Crystals that contain germanium: selection by Debye temperature

Target: Debye temperature of 572.4 K, tolerance 20.0 K, among 12 crystals that contain germanium. Debye temperature is computed per candidate, using SevenNet-l3i5 in SevenNet 0.13.0.

Mean nearest-neighbour distance of the candidates, from earlier calculations:

| candidate | mean nearest-neighbour distance (Å) |
|---|---|
| Ga2Ge2O7 (C2/c) | 1.7762 |
| Si3GeC2 (Cm) | 1.9788 |
| HfGe2SnO8 (P-1) | 1.9420 |
| Li8GeO6 (R-3) | 1.9356 |
| HfGeO4 (I-4m2) | 1.9506 |
| CoPdGe2 (P2_1) | 2.3983 |
| W3MoSi7Ge (Cm) | 2.6193 |
| ZnCu2GeTeSe3 (P1) | 2.4529 |
| SiGe2SnO8 (Pmmm) | 1.8851 |
| HfSiGe2O8 (P2) | 1.8373 |
| MgIn2GeO6 (R3) | 1.9951 |
| HfSiGe2O8 (Pmmm) | 1.8912 |

Earlier results for crystals that contain germanium show that a larger mean nearest-neighbour distance mostly comes with a lower Debye temperature. This guides the choice of candidate.

1. Li8GeO6 is run first and gives 714.1 K.
2. This is too high, so a crystal with a larger mean nearest-neighbour distance comes next: MgIn2GeO6, whose mean nearest-neighbour distance is 1.9951 Å. It gives 505.4 K.
3. Line through the last two results: mean nearest-neighbour distance ≈ 1.9760 Å. Nearest candidate left is Si3GeC2 at 1.9788 Å. It gives 532.4 K.
4. The result is below target, so HfGe2SnO8, with a smaller mean nearest-neighbour distance of 1.9420 Å, is next. It gives 563.4 K.

The result is close enough to 572.4 K, so this crystal is the one. Search finished.